The aim is to find the biaxial strain in the (001) plane at which Cu3Ag (Cu3Au type) attains an in-plane stress of 0.8 GPa, to within 0.2 GPa. Calculations with PET-OMat-S in UPET provide the answer. Runs are available at -2, -1, +1 and +2 % and at no other settings.

The search starts at -2 %, where the result is -2.5 GPa. The value so far is too low. Since more stretching needs more tensile stress, the search moves to +1 %, which gives 0.8 GPa. With this result inside the tolerance, the search concludes.